You wanted to know what biaxial strain in the (001) plane brings the electronic permittivity of ScTaCl8 (P2) to 3.495, give or take 0.010. I ran PBE+D3(BJ) calculations in the unnamed plane-wave code to find out. The set-up only allows runs at -1, 0, +1 and +2 %, so I can't check any intermediate values.

Starting at 0 %, I obtained 3.527.

That is above the target. To see which way the value moves, a second run was needed, and at +1 % it gave 3.468.

So the search ends without a match. The target, 3.495, falls between the results for the neighbouring settings 0 % and +1 %, and neither is within the tolerance. The closest result is 3.468, for +1 %. On a straight line between the two, the target would be met at about +0.5 %.